### Pressure as a handle on the change in volume per atom of Cd5TeSeS3 (Imm2)

Let's find, for Cd5TeSeS3 (Imm2), the pressure at which the change in volume per atom is -12.21 %, allowing 0.40 % either way. The calculations are done with vdW-DF in SIESTA. Before guessing, remember that the setting can only be 2, 4, 6 and 8 GPa, because those are the runs we are able to do.

At 6 GPa, the first calculation comes out at -9.72 %. That's too high, and from one run we can't tell which way to move, so the next run is at 4 GPa. It gives -6.96 %. Drawing a straight line through these two points, the target falls at roughly 7.8 GPa. We go to 8 GPa, the closest setting we can use, and get -12.04 %. Close enough to -12.21 %, and the search ends after three runs.

All the runs just described are collected below, in the order they were carried out.

| pressure (GPa) | change in volume (%) |
|---|---|
| 6 | -9.72 |
| 4 | -6.96 |
| 8 | -12.04 |